Calculations with r2SCAN in GPAW serve to find the biaxial strain in the (001) plane that brings the band gap of MgZnS2 (Cm) to 3.210 eV, to within 0.030 eV. Calculations are available only at -1.2, 0, +1.2 and +2.4 %, so the answer must be chosen from these settings.

A first calculation at 0 % yields 3.448 eV. The value is above the target. As a single point gives no direction, the next run is at +2.4 %, which yields 3.151 eV.

The runs at 0 % and +2.4 % fall on either side of the target. A run at +1.2 %, lying between the two, gives 3.300 eV. No available setting meets the target. The results for +1.2 % and +2.4 %, which are neighbouring settings, bracket 3.210 eV, but neither lies within the tolerance. The closer is +2.4 %, with 3.151 eV, and a straight line between the two results reaches 3.210 eV at about +1.9 %.